The task is to locate the pressure at which LuNbO4 (P-4m2) reaches a volume per atom of 10.90 Å³, with a tolerance of 0.05 Å³. Calculations were done with PBE in CP2K. Runs are available only at 0, 5, 10 and 20 GPa.

A first calculation at 0 GPa returns 11.50 Å³. Current result: too high. It is known that pressure lowers the volume per atom. That points to 5 GPa, which gives 11.18 Å³.

On a linear estimate the target lies at about 9.4 GPa. Running at the nearest available setting, 10 GPa, yields 10.90 Å³. The result meets the target (10.90 Å³) within tolerance. Search complete.